**Tuning the strain normal to the plane of WSeS (P-3m1) by biaxial strain in the (0001) plane**

We want to find the biaxial strain in the (0001) plane at which WSeS (P-3m1) has a strain normal to the plane of -0.79 %, to within 0.08 %. The calculations are done with PBE+D3(BJ) in VASP. For this question, only the settings -2.4, -1.2, +1.2 and +2.4 % are open to us in the runs.

At +1.2 %, the first calculation gives -0.41 %.

Known from physics: a crystal that is stretched in a plane usually gets thinner across it. With the current value too high, the search moves to +2.4 % and obtains -0.82 %. With -0.82 % at +2.4 %, the target of -0.79 % is reached. In total, two runs were needed.